**Finding the biaxial strain in the (0001) plane that gives Co4Si3Ge (R3) a chosen density**

For Co4Si3Ge (R3), the density depends on biaxial strain in the (0001) plane. Which value gives 7.376 g/cm³, within 0.010 g/cm³? PBE calculations in VASP 6.6.1 decide. Only a limited set of settings is available. It consists of -2.25, -1.5, -0.75 and 0 %.

First try: 0 %. This gives 7.240 g/cm³.

We know that stretching a crystal usually lowers its density. The current value is too low. This points to −1.5 % as the next setting. The result is 7.373 g/cm³. That is close enough to 7.376 g/cm³. The search stops after two runs.